Which of 11 crystals of three elements has a density of 4.1 g/cm³, to within 0.2 g/cm³? To find out, the density is calculated for one candidate at a time with PBE in VASP 6.6.1.

The candidates and their known values of mean atomic mass are these:

| candidate | structure | mean atomic mass (u) |
|---|---|---|
| Zr10Al3Sn3 | P-62m | 84.3 |
| SiCO4 | F222 | 17.3 |
| Al5Sb3As2 | R3m | 65.0 |
| InCoNi | P6_3/mmc | 77.5 |
| CdHg3S4 | P3m1 | 105.3 |
| ZrVN2 | Pmmm | 42.5 |
| Co3Cu3Sn2 | R3m | 75.6 |
| Zr5TiN6 | C2/m | 49.0 |
| CuBS2 | I-42d | 34.6 |
| YPt2Si2 | I4/mmm | 107.0 |
| La3YO6 | Pm | 60.2 |

Looking at earlier results for crystals of three elements, a higher mean atomic mass generally comes with a higher density. This trend, limited to crystals of three elements, shapes the search. First up is Zr10Al3Sn3: its density comes out at 6.4 g/cm³. To bring the value down, the next choice has a lower mean atomic mass: Zr5TiN6, at 49.0 u, giving 6.9 g/cm³. The result for Zr5TiN6 is further from the target than before, against the rule of thumb, which means the mean atomic mass does not tell the whole story. The search goes on regardless. Since the value is above the target, a crystal with a lower mean atomic mass comes next. SiCO4, whose mean atomic mass is 17.3 u, yields 2.7 g/cm³. A straight line through the last two results puts the target at a mean atomic mass of about 27.9 u. The nearest of the remaining candidates is CuBS2, at 34.6 u, and it gives 4.0 g/cm³. That settles it: this is the crystal that meets the target of 4.1 g/cm³.